At which biaxial strain in the (0001) plane does the strain normal to the plane of Gd2O3 (P-3m1) come to 1.1 %, within 0.1 %? Runs with PBEsol in VASP 6.6.1 were made to find out. Only the settings -1, -0.5, +0.5 and +1 % were available for the runs.

At -0.5 %, the first run gave 0.6 %. With the value so far too low, the search moved to the side indicated by the physics, because a crystal that is stretched in a plane usually gets thinner across it. The run at -1 % gave 1.1 %. This was close enough to 1.1 %, and the search was closed after two runs.